The biaxial strain in the (0001) plane at which ZnSiO3 (R32) reaches a set minimum direct gap

This section looks for the biaxial strain in the (0001) plane that gives ZnSiO3 (R32) a minimum direct gap of 3.696 eV, within 0.007 eV. All runs use PBEsol+D3 in GPAW. The crystal structures had been relaxed with PBEsol before these calculations. Calculations are available only at -1.5, -1, -0.5 and 0 %.

The search starts at -1.5 %. The result is 3.740 eV.

A value that is too high came from the first run. That run used a setting at the end of the range. The remaining candidates all lie on one side. -0.5 % comes next. The result is 3.650 eV.

A linear estimate from the last two runs puts the target near -1.01 %. The closest setting that can be used is -1 %. The run there gives 3.697 eV.

This is within the tolerance. The search ends here.